At which thickness of a film with (10-10) faces does the minimum direct gap of AlCuO2 (P6_3/mmc) come to 2.7 eV, within 0.1 eV? Calculations with r2SCAN in the unnamed plane-wave code answer this. The data set covers 4.9, 7.4, 9.9 and 12.3 Å and no intermediate settings.

The search opens with a run at 7.4 Å, which gives 2.5 eV. Too low so far. A single point cannot tell which way the value moves, so another run is made at 12.3 Å, giving 2.3 eV. With the previous step going the wrong way, the search turns to the other side, at 4.9 Å, where the result is 2.7 eV. That result is close enough to 2.7 eV, and the search stops after three runs.